# Finding the right strain along [0001] under uniaxial stress for a chosen mean nearest-neighbour distance in Hf5CN4 (R-3m)

Calculations with PBEsol, run in VASP 6.6.1, are used here to find the strain along [0001] under uniaxial stress that brings the mean nearest-neighbour distance of Hf5CN4 (R-3m) to 2.254 Å within 0.001 Å. The search is confined to -2, -1, 0, +1 and +2 %, as these are the only settings at which runs can be made.

Starting at 0 %, the calculation gives 2.248 Å.

It is well established that stretching a crystal usually moves its atoms apart. Given that the current value is too low, +2 % is the natural next choice, and it yields 2.255 Å.

With that, the target of 2.254 Å is met within the tolerance after two runs.

Strictly, interpolation between the runs suggests 2.254 Å is hit at about +1.71 %.